# Searching crystals that contain antimony for a wanted effective electron mass

This entry follows a search among 15 crystals that contain antimony for an effective electron mass of 0.95 mₑ, to within 0.03 mₑ. Each candidate was calculated in turn with LAK in VASP. Structures were relaxed with PBEsol first, and the properties were then calculated on those fixed structures with a different method. For reference, here is the band gap of every candidate, taken from previous calculations.

| candidate | structure | band gap (eV) |
|---|---|---|
| Y2Ni2BiSb | R3m | 0.5 |
| Ca3SbPO8 | R3m | 4.0 |
| Li3SbSe3 | R-3 | 2.1 |
| Al3SbAs2 | Imm2 | 1.6 |
| Al3Sb2P | I-4m2 | 1.4 |
| BiSbTe2Se | Cm | 0.4 |
| Al6BiSbAs4 | C222 | 1.5 |
| Al3In2SbAs4 | R3m | 1.2 |
| Al5SbAs2P2 | R3m | 0.8 |
| AlGaInSb3 | P3m1 | 0.4 |
| Ga5SbAs2P2 | R3m | 0.3 |
| Cs3Sb2Cl9 | P321 | 2.6 |
| In2Sb2Te3S3 | Cm | 0.8 |
| Li4Sc2BiSbS8 | P-1 | 1.5 |
| Al6SbAs2P3 | C2 | 1.7 |

Among crystals that contain antimony, a larger band gap has mostly gone with a larger effective electron mass in earlier results, and the search uses this. Starting with Y2Ni2BiSb, the calculated effective electron mass is 0.66 mₑ. Too low, so we looked for a larger band gap. The choice is Li4Sc2BiSbS8, whose band gap is 1.5 eV, and the result is 0.92 mₑ. The search is finished: this is the crystal that was sought, found after two runs.